For MgF2 (rutile), the strain along [100] under uniaxial stress is varied until the mean nearest-neighbour distance lies within 0.0006 Å of 1.9906 Å. The mean nearest-neighbour distance at each setting is calculated with PBE+D3 in GPAW. Runs are available only at -4.5, -3, -1.5 and 0 %.

At 0 %, the starting point, the result is 1.9999 Å.

The current value is too high, and stretching a crystal usually moves its atoms apart. This points to -3 % as the next setting. It gives 1.9906 Å.

This meets the target: at -3 %, the value is 1.9906 Å, after two runs.